**Candidate crystals of space group P4/mmm for a prescribed longitudinal speed of sound**

Which of 12 crystals of space group P4/mmm has a longitudinal speed of sound of 6.590 km/s, within 0.200 km/s? Calculations with SevenNet-0 in SevenNet 0.13.0 are run for one candidate at a time. The table below lists the candidates together with their mean atomic mass, which is already known.

```
candidate  mean atomic mass (u)
Mg2ZrTiO6                    28
Ca2SbF                       55
BaNaTi2O6                    35
TiNbN2                       42
Mg6ZnSn                      41
Ca2SnPbO6                    50
Hf2CoCu                     120
CsLaPb2O6                    78
HfTiN2                       64
TaCo2Ir                     123
WMoO6                        47
K2ZnCdF6                     37
```

Among crystals of space group P4/mmm, a higher mean atomic mass mostly goes with a smaller value of the longitudinal speed of sound, according to earlier results. The search uses this relation. The calculation begins with WMoO6 and yields 8.157 km/s. The value exceeds the target, so the search moves to a higher mean atomic mass. The next candidate, CsLaPb2O6, has 78 u. It yields 4.694 km/s. Drawing a straight line through the two latest results gives a mean atomic mass of roughly 61 u. Among those left, HfTiN2 lies nearest, at 64 u. It yields 6.680 km/s. This is the crystal that was looked for. No further candidate needs to be examined.